# Biaxial strain in its plane and the mean nearest-neighbour distance of Sc2BiSbTe2Se4 (single layer)

For Sc2BiSbTe2Se4 (single layer), the biaxial strain in its plane is varied until the mean nearest-neighbour distance reaches 2.777 Å, within 0.002 Å. Each value comes from PBEsol in VASP. Settings available for runs: -2, -1, 0, +1 and +2 %. Intermediate values are not covered.

We start at +1 % and obtain 2.801 Å.

The value so far is too high. Since stretching a crystal usually moves its atoms apart, the next setting is 0 %, which gives 2.793 Å.

A straight line through the last two runs reaches the target at about −2.0 %. The nearest available setting is −2 %, which gives 2.777 Å.

This matches the target of 2.777 Å within tolerance. The search stops after three runs.